Using PBE in VASP, candidates from 14 crystals that contain oxygen are calculated one after another until one has a density of 3.63 g/cm³, within 0.20 g/cm³. The candidates and their known mean atomic masses:

```
candidate          mean atomic mass (u)
BO2 (cubic Laves)                    14
PdGe3O4 (Im-3m)                      49
Sc2HfO2 (P-3m1)                      60
NbSiO4 (Amm2)                        31
SrAl2O2 (P6/mmm)                     35
ZnWO4 (P2/c)                         52
BiCl3O (Pm-3m)                       66
Be3Te2O (P3m1)                       50
CaO (WC type)                        28
Hf2NbO2 (I4/mmm)                     96
SrO (C2/m)                           52
MgNb2O4 (F-43m)                      39
La2TaO2 (P-3m1)                      98
ZnBe2Te2O (P-3m1)                    59
```

Earlier results show a pattern for crystals that contain oxygen. Those with a higher mean atomic mass mostly also have a higher density, which guides the next pick.

The first candidate is SrO. Its density comes out at 4.91 g/cm³.

Above the target. A lower mean atomic mass is tried with MgNb2O4 (39 u), which gives 3.96 g/cm³.

A linear estimate gives a mean atomic mass of about 34 u. The closest remaining candidate is SrAl2O2, at 35 u, with 3.58 g/cm³.

With this result the search is complete: this crystal meets 3.63 g/cm³.